We want the isotropic strain at which CdSe (zinc blende) has a pressure of 0.99 GPa, within 0.01 GPa. The calculations for this are done with r2SCAN in the unnamed plane-wave code. We can only run the calculations at the following settings: -3.15, -1.38, -0.61, -0.59, +0.56 and +1.24 %. Values in between are not available.

The calculation at -3.15 % comes first and gives 6.17 GPa.

So far the value is too high. Here some physics helps: compressing the lattice raises the pressure. Following that, we try -0.61 % and get 0.99 GPa.

That is close enough to the target of 0.99 GPa, so the search stops here after two runs.